Searching crystals that contain sulfur for a chosen density

We want to find, among 10 crystals that contain sulfur, a crystal whose density is 9.1 g/cm³, allowing 0.2 g/cm³. The density is calculated for one candidate after another with r2SCAN+D3(BJ) in VASP. Each candidate's mean atomic mass is known in advance. Here they are.

| candidate | structure | mean atomic mass (u) |
|---|---|---|
| SbAsS2I2 | Pmc2_1 | 85.77 |
| GeSeS | C2/m | 61.22 |
| Sb4Te2Se3S | Cm | 101.12 |
| SiGeS4 | I4_1/a | 38.16 |
| HfPtSe3S | P3m1 | 107.09 |
| Ga4SeS3 | Cm | 56.76 |
| TaReSn2S8 | Pmm2 | 71.75 |
| ReWSe2S2 | Pm | 98.69 |
| ReTeS | P-6m2 | 115.29 |
| Pd3P2S8 | P-3m1 | 49.05 |

In earlier results for crystals that contain sulfur, the mean atomic mass and the density mostly rise together: a higher mean atomic mass tends to come with a higher density. This informs which candidate we take. Our first choice is Ga4SeS3. The result is 4.2 g/cm³. We are below the target, so we move to a higher mean atomic mass and take ReTeS (115.29 u). The result is 9.0 g/cm³. So this is the crystal in question, and no further candidates need to be checked.